**Screening of crystals of space group I4/m for a chosen value of the formation energy**

This search targets a formation energy of −0.444 eV/atom (within 0.100 eV/atom) among 11 crystals of space group I4/m. I calculate candidates one by one with MACE-MPA-0 in MACE 0.3.16. The mean nearest-neighbour distance of each candidate is known from earlier calculations and is listed in the table below.

| candidate | mean nearest-neighbour distance (Å) |
|---|---|
| HfTiPb2O6 | 2.14 |
| HfSnPb2O6 | 2.20 |
| Sr2TiTaO6 | 2.14 |
| Zr5CN4 | 2.29 |
| Sr2NbSnO6 | 2.18 |
| Sc2AlRuO6 | 1.94 |
| ZrTi4N5 | 2.10 |
| AlRuBi2O6 | 2.04 |
| TiTaPb2O6 | 2.16 |
| Ni4Mo | 2.54 |
| Ag4TeSe5 | 2.75 |

In earlier results for crystals of space group I4/m, candidates with a larger mean nearest-neighbour distance mostly showed a higher formation energy. I choose the next candidate accordingly.

I start with TiTaPb2O6, whose formation energy comes out as −2.355 eV/atom. Since the value is too low, the next candidate should have a larger mean nearest-neighbour distance. I take Ni4Mo (2.54 Å), which yields −0.078 eV/atom. The value lies above the target, so I select Zr5CN4, with a smaller mean nearest-neighbour distance of 2.29 Å. I find −1.618 eV/atom. For a target of −0.444 eV/atom, the results so far narrow the expected mean nearest-neighbour distance to the interval from 2.29 Å to 2.54 Å. None of the untried candidates lies within this interval, and the search therefore ends without a hit. The best result, obtained for Ni4Mo, was −0.078 eV/atom.